For MgCu2SiO4 (P-3m1), the lattice parameter c depends on pressure. The aim is a value of 11.5521 Å, within 0.0060 Å. The calculations are done with PBE in Quantum ESPRESSO. The settings at which a calculation may be performed are restricted to 0, 3, 6 and 9 GPa.

The first result is 11.6675 Å. It comes from the run at 0 GPa.

So far the result was too high. It is known that pressure usually shortens the lattice parameters. That pointed to 6 GPa as the next setting. The run gave 11.5850 Å.

The last two runs give a straight line. That line hits the target at roughly 8.4 GPa. So the next run is at 9 GPa. It yields 11.5509 Å.

The value is close enough to the target. No further runs are needed.